**Search over the strain along [010] under uniaxial stress for a target volume per atom of Mg5Zn2O7 (C2/m)**

For Mg5Zn2O7 (C2/m), the strain along [010] under uniaxial stress was varied to bring the volume per atom to 9.648 Å³, within 0.010 Å³. Each run was a MACE-MPA-0+D3(BJ) calculation in MACE 0.3.16. The only settings at which runs could be carried out were 0, +1.5, +3 and +4.5 %.

The search began at 0 %, with a result of 9.509 Å³. At this point the value was too low. From physics, stretching a crystal usually gives it more volume. Following this, +1.5 % was run next and gave 9.575 Å³. The last two runs, joined by a straight line, pointed to about +3.2 %. Since the nearest available setting was +3 %, the run was made there. It gave 9.645 Å³. This result was close enough to the target of 9.648 Å³, and the search was stopped after three runs.

The following table summarises the runs described above in the order in which they were performed.

```
strain (%)  volume per atom (Å³)
0                          9.509
1.5                        9.575
3                          9.645
```